We ask what strain along [110] under uniaxial stress brings the density of Ti3NbCo8 (P-4m2) to 7.894 g/cm³, allowing a deviation of 0.006 g/cm³. The answer is sought through calculations with PET-OMat-S in UPET. Runs are possible at no settings other than -2, -1, 0, +1 and +2 %, so the question can be answered only to within the spacing of this set.

At −1 %, the starting point, the result is 7.973 g/cm³. It is known that stretching a crystal usually lowers its density. With the current value too high, this fixes the side on which the search must continue, and the run with 0 % returned 7.943 g/cm³. Drawing a straight line through the last two points, one expects the target near +1.6 %. The run at +2 %, the nearest setting to this, yields 7.880 g/cm³. The target is now bounded by the results at 0 % and +2 %. A run at +1 %, which lies between the two, gives 7.912 g/cm³. The search therefore stops here. The target value 7.894 g/cm³ lies between the results for the adjacent settings +1 % and +2 %, but both miss it by more than the tolerance allows. The better of the two is +2 %, with 7.880 g/cm³, while a straight line through both results meets the target at approximately +1.6 %.